We sought, among 13 crystals that contain arsenic, one with a minimum direct gap of 2.2 eV, within 0.1 eV. The minimum direct gap was calculated for one candidate at a time, using TPSS in VASP. For the geometries, we relied on an earlier relaxation with PBEsol.

Each candidate's mean atomic mass, known in advance, appears in the table below.

<table>
<tr><th>candidate</th><th>mean atomic mass (u)</th></tr>
<tr><td>Al4GaAs5 (R3m)</td><td>55.23</td></tr>
<tr><td>KNaMg2As2 (P4mm)</td><td>43.42</td></tr>
<tr><td>In2AsP (Cm)</td><td>83.88</td></tr>
<tr><td>Li6SbAsO8 (P2)</td><td>22.89</td></tr>
<tr><td>Al2BSbAs2 (Imm2)</td><td>56.06</td></tr>
<tr><td>Al3AsP2 (Imm2)</td><td>36.30</td></tr>
<tr><td>Al4As3P (Pmm2)</td><td>45.46</td></tr>
<tr><td>Al3AsP2 (P3m1)</td><td>36.30</td></tr>
<tr><td>BaNi2As2O8 (R-3)</td><td>40.97</td></tr>
<tr><td>GaIn2AsP2 (Imm2)</td><td>72.71</td></tr>
<tr><td>Ga5SbAs2P2 (I-4m2)</td><td>68.22</td></tr>
<tr><td>K4Ag2BiAs (Amm2)</td><td>82.00</td></tr>
<tr><td>B3SbAsP (Imm2)</td><td>43.35</td></tr>
</table>

For crystals that contain arsenic, earlier results indicate that the minimum direct gap is mostly smaller where the mean atomic mass is higher. This served as a guide in the search.

1. With Al4As3P as the first candidate, the minimum direct gap is 1.5 eV.
2. Being too low, the value calls for a lower mean atomic mass. For Al3AsP2 (P3m1), with 36.30 u, the result is 2.6 eV.
3. Assuming a linear relation between the last two points, the target corresponds to a mean atomic mass of roughly 39.63 u. Among the candidates left, BaNi2As2O8 is closest at 40.97 u, and it yields 2.2 eV.

Since its value matches the target of 2.2 eV within the tolerance, this crystal is the one that was looked for.